The question is which of 9 point defects in crystals that contain indium has a defect formation energy of 2.54 eV, within 0.20 eV. We calculate the defect formation energy one candidate at a time, with PBEsol in VASP 6.6.1.

For each candidate the outward shift of the neighbours is known from earlier calculations, and the values are as follows.

| candidate | crystal structure | defect | mean outward shift of neighbours (Å) |
|---|---|---|---|
| AlGa3In4N8 | P-4 | N vacancy (next to 1 Al, 2 Ga and 1 In), cell of 31 atoms | 0.0 |
| Al2Ga3InP6 | Pmm2 | Ga-on-P antisite (site 1 of 6), cell of 24 atoms | 0.1 |
| YSc2InN4 | P2/m | In vacancy, cell of 31 atoms | 0.1 |
| AlInBN3 | Cm | In-on-Al antisite (site 1 of 2), cell of 36 atoms | 0.2 |
| Ga5InN6 | Cm | Ga vacancy (site 5 of 5), cell of 35 atoms | 0.2 |
| YSc2In3N6 | P3m1 | Sc vacancy (site 1 of 2), cell of 35 atoms | 0.2 |
| In2SeS | Pmn2_1 | Se-on-In antisite (next to 1 In and 3 S), cell of 32 atoms | 0.1 |
| Sc2AlIn2N5 | C2/m | N vacancy (next to 2 In and 4 Sc), cell of 29 atoms | 0.0 |
| AlIn2P3 | P-3m1 | In vacancy, cell of 23 atoms | 0.0 |

In earlier results for point defects in crystals that contain indium, the outward shift of the neighbours and the defect formation energy mostly rise together: a larger outward shift of the neighbours tends to come with a higher defect formation energy. This informs which candidate we take.

The search begins with the Ga vacancy in Ga5InN6, whose defect formation energy turns out to be 7.51 eV.

That is too high, so we turn to a crystal with a smaller outward shift of the neighbours: the N vacancy in Sc2AlIn2N5, whose outward shift of the neighbours is 0.0 Å. It gives 2.54 eV.

The search is complete after two runs, since this crystal meets the requirement.